**The density of AlCuO2 (P6_3/mmc) as a function of pressure**

For AlCuO2 (P6_3/mmc), we seek the pressure at which the density equals 5.298 g/cm³ within 0.020 g/cm³, using LDA calculations in SIESTA 5.4.2. For reference, the available settings are 0, 4, 8 and 12 GPa, and no others.

A first run is made at 8 GPa. The result is 5.516 g/cm³. The current value is too high. From physics, pressure raises the density, so the search steps to 4 GPa. This gives 5.413 g/cm³.

A linear estimate from the last two runs puts the target near −0.5 GPa. The closest setting that can be used is 0 GPa, and it gives 5.301 g/cm³. This lies within the tolerance, so the search ends after three runs.